We look for the pressure at which MoTe4Br (P-1) has a volume per atom of 27.06 Å³, within 0.20 Å³, using r2SCAN+D3(BJ) in VASP 6.6.1. The set of possible settings is limited to 0, 1, 2 and 4 GPa.

The first run, at 1 GPa, gives 29.22 Å³. So far the result is too high, and pressure lowers the volume per atom. That points to 2 GPa as the next setting. It gives 28.34 Å³.

A linear estimate from the last two runs puts the target near 3.5 GPa. We run at 4 GPa, the closest setting available, and get 27.00 Å³. This meets the target of 27.06 Å³ within the tolerance, so no further runs are needed. In total the search took three runs.